## Screening crystals of four elements for a target effective hole mass

Which of 14 crystals of four elements has an effective hole mass of 1.12 mₑ, within 0.06 mₑ? We calculate the effective hole mass one candidate at a time with OFR2 in VASP.

Earlier calculations give the minimum direct gap of each candidate:

| candidate | minimum direct gap (eV) |
|---|---|
| CsMg4As2P (P4/mmm) | 1.43 |
| HgPb2SeS2 (P-3m1) | 0.77 |
| Zr4PdPt3Ge4 (P-43m) | 1.04 |
| KMg4As2P (P4/mmm) | 1.42 |
| Na2AlGaS4 (I-4) | 3.33 |
| CdPb2SeS2 (P-3m1) | 0.89 |
| AlGaAu2S4 (I-4) | 0.50 |
| GaCd2AgSe4 (I-42m) | 0.59 |
| MgCd2HgSe4 (I-42m) | 0.86 |
| HfZn2SiO6 (R3) | 3.55 |
| Mg2Zn2CdSe5 (I-4m2) | 1.67 |
| ScCdPS (R3m) | 2.25 |
| MgPb2SeS2 (P-3m1) | 0.98 |
| RbMg4As2P (P4/mmm) | 1.46 |

Guided by earlier results for crystals of four elements, in which the effective hole mass is mostly larger where the minimum direct gap is larger, the search proceeds accordingly.

We start with AlGaAu2S4, which gives 0.32 mₑ.

The value is too low. Next comes CsMg4As2P, with a larger minimum direct gap of 1.43 eV, giving 1.08 mₑ.

This is the crystal sought, and the search ends after two runs.